# Finding the share of Mn replaced by Hf that gives Ta3Mn3Sb2 (Pmm2) a chosen formation energy

We want the formation energy of Ta3Mn3Sb2 (Pmm2) at −0.0537 eV/atom, within 0.0100 eV/atom. Calculations with SevenNet-l3i5 in SevenNet tell us which share of Mn replaced by Hf achieves this. Runs are available at 0, 33.3, 66.7 and 100 % and at no other setting, so the answer must be one of these.

The first run, at 100 %, gives −0.1857 eV/atom.

Our first choice is the setting at one end of the range, and the result is too low. Only one side is left to search. We continue with 33.3 %, which gives −0.0561 eV/atom. This result meets the target within the tolerance, and the search ends.